For PbTiO3 (I4/m), the biaxial strain in the (001) plane is sought at which the band gap equals 2.81 eV to within 0.01 eV. The runs are done with r2SCAN in VASP. The available settings are limited to 0, +1.2, +2.4 and +3.6 %.

A first calculation at +1.2 % yields 2.68 eV. With the result too low and only one run so far, a second is made at 0 %: 2.62 eV. A linear estimate from the last two results puts the target near +3.8 %. The closest setting is +3.6 %, which gives 2.81 eV. The target of 2.81 eV is met within the tolerance, and the search is complete.